The task is to find, among 12 crystals of three elements, a crystal whose effective electron mass is 0.13 mₑ within 0.02 mₑ. Each candidate is calculated in turn with PBEsol+D3, using SIESTA. Before these calculations were made, each structure was relaxed using r2SCAN.

The following table lists the minimum direct gap of the candidates, as found in earlier calculations.

```
candidate	structure	minimum direct gap (eV)
Cd5Te4Se	I-4m2	0.57
Sr3Si2P4	C2/c	1.06
SrPbO3	P6_3mc	1.31
Zn5HgTe6	Cm	0.92
MgZn3O4	Pm	1.25
MgSnO2	Pmmn	1.81
Ga2AsP	Pmn2_1	1.08
Al2In3P5	I-4m2	1.24
MgZnO2	Cm	1.91
Si3GeO8	C2	4.86
Al2SiO5	P-1	5.75
SnSiO4	P2	2.12
```

We are guided by earlier results for crystals of three elements: within this group, a larger minimum direct gap mostly goes with a larger effective electron mass. We begin with Ga2AsP, and its effective electron mass is found to be 0.07 mₑ. To bring the value up, we move to MgSnO2, whose minimum direct gap of 1.81 eV is larger. Its result is 0.50 mₑ. Drawing a straight line through the two most recent results, we expect the target near a minimum direct gap of 1.18 eV. The closest remaining candidate is Al2In3P5, at 1.24 eV, which yields 0.17 mₑ. Taking the results so far together with the rule that has guided the search, the crystal we are looking for should have a minimum direct gap between 1.08 eV and 1.24 eV. None of the candidates not yet tried falls within that range, so the search ends here. The closest result was that of Al2In3P5, at 0.17 mₑ.